# Finding the pressure that gives CsOs2O6 (Fd-3m) a chosen change in volume per atom

This search uses PBEsol in the unnamed code to find the pressure at which CsOs2O6 (Fd-3m) reaches a change in volume per atom of -5.502 % within 0.300 %. Keep in mind that the search is limited to the settings 3, 6, 9 and 12 GPa, because runs can only be carried out at these.

A first run at 12 GPa returns -7.028 %. With the starting setting at one extreme and its result too low, the remaining options all lay in one direction. Following that direction, 6 GPa was run next and gave -3.796 %. Assuming the result changes linearly through the last two runs, the target lies at about 9.2 GPa. Using the nearest possible setting, 9 GPa, we obtain -5.471 %. The value is within the tolerance, which completes the search after three runs.